## Screening crystals with the wurtzite structure for a target band gap

The goal is a band gap of 1.4 eV, with a tolerance of 0.2 eV. We go through 8 crystals with the wurtzite structure one at a time and calculate the band gap with r2SCAN in VASP. The following table gives the mean atomic mass of the candidates, known before the search.

```json
[
  {"candidate": "AlSb", "mean atomic mass (u)": 74.37},
  {"candidate": "AlP", "mean atomic mass (u)": 28.98},
  {"candidate": "CoAs", "mean atomic mass (u)": 66.93},
  {"candidate": "BeS", "mean atomic mass (u)": 20.54},
  {"candidate": "LaTe", "mean atomic mass (u)": 133.25},
  {"candidate": "AlN", "mean atomic mass (u)": 20.49},
  {"candidate": "BiP", "mean atomic mass (u)": 119.98},
  {"candidate": "AlAs", "mean atomic mass (u)": 50.95}
]
```

Earlier results for crystals with the wurtzite structure show that those with a higher mean atomic mass mostly have a smaller band gap. This guides the choice of the next candidate.

First, we calculate BeS and obtain 4.1 eV. To bring the result down toward the target, we choose a higher mean atomic mass: AlSb with 74.37 u, giving 1.4 eV. With this result, the crystal matches the target, and the search finishes.